## A target minimum optical phonon frequency among crystals of space group Pnma

The aim is to find, among 9 crystals of space group Pnma, one with a minimum optical phonon frequency of 17.8 cm⁻¹, within a tolerance of 1.0 cm⁻¹. The calculations use r2SCAN+D3(BJ) in the unnamed code and are done one candidate at a time.

The mean nearest-neighbour distance of each candidate is known from earlier calculations and is listed below.

```
candidate  mean nearest-neighbour distance (Å)
BiBrO                                    2.460
BiSBr                                    2.747
BiTeBr                                   3.005
Sb2Se3                                   2.641
BiSeBr                                   2.839
ZrPtSi                                   2.566
HgO                                      2.031
H9C14I                                   1.176
CO                                       1.127
```

The choice is guided by what earlier results show for crystals of space group Pnma: where the mean nearest-neighbour distance is larger, the minimum optical phonon frequency is mostly lower.

The first candidate is HgO, whose minimum optical phonon frequency comes out at 36.3 cm⁻¹. The result lies above the target, so the search moves to a larger mean nearest-neighbour distance. BiSBr, at 2.747 Å, gives 26.9 cm⁻¹. The value is too high, which points to a larger mean nearest-neighbour distance. The next choice, BiTeBr at 3.005 Å, yields 18.4 cm⁻¹. The search therefore ends with this crystal.